This section searches for the share of Si replaced by Sn that brings the Young's modulus of SiGe (zinc blende) to 81 GPa, within 3 GPa. All runs use PBE in the unnamed code. Only the settings 0, 25, 50, 75 and 100 % are open to us for calculations.

We start at 50 % and obtain 95 GPa. The value lies above the target. Since a single run does not tell us the direction, we try 0 % next and obtain 134 GPa.

A linear estimate from the last two points puts the target at about 68 %. The closest setting available is 75 %, and it yields 82 GPa. This lies within the tolerance of the target, so the search ends after three runs.

To keep track of the steps, the table below sets out every run in the order in which it happens.

| share replaced (%) | Young's modulus (GPa) |
|---|---|
| 50 | 95 |
| 0 | 134 |
| 75 | 82 |